Which strain along [010] under uniaxial stress brings the volume per atom of YW6P4Cl4 (P-1) to 19.019 Å³ within 0.020 Å³? Runs with PET-MAD-S 1.6 in UPET answer this. Calculations exist for -2.4, -1.6, -0.8 and 0 % and for no other settings.

At 0 %, the first run gives 19.190 Å³. Because stretching a crystal usually gives it more volume, a result that is too high calls for a move toward -0.8 %. That run gives 19.020 Å³. That matches 19.019 Å³ within the tolerance, and the search is done.